Selection of a crystal by density from crystals of four elements

Which of 15 crystals of four elements has a density of 6.239 g/cm³, within 0.200 g/cm³? We calculated the density with PBEsol in VASP, one candidate at a time. The mean atomic mass of each candidate is already known and is listed below.

```
candidate           mean atomic mass (u)
NbMnB2O6 (R-3)                        27
Zn2Cd2TeSe3 (R3m)                     90
LiLaZn4Ge4 (P4mm)                     70
Al4SbP2N (Pmm2)                       38
LiGaSnS4 (I-4)                        46
Al2Sb4As3N3 (P3m1)                    67
Fe5Co2NiPt2 (P2/m)                    85
TiNbMo2Si4 (Pmm2)                     56
Li4ZnAg2Sn (R3m)                      53
Sr2HfSnO6 (P4/m)                      57
MgZn3CdO5 (Cm)                        41
Mg3Zn3Cd2O8 (Cm)                      39
HgSnTeS (P4/mmm)                     120
AlGa7Sb4As4 (Pm)                      81
SrLaFe2O6 (R32)                       43
```

Earlier results for crystals of four elements show that those with a higher mean atomic mass mostly have a higher density. This trend was used to guide the choice among the candidates.

1. We began with Al4SbP2N, for which the density is 3.389 g/cm³.
2. Since the result is too low, LiLaZn4Ge4, whose mean atomic mass is higher at 70 u, was calculated next, giving 6.161 g/cm³.

The result lies within the tolerance, and this crystal is therefore the one sought.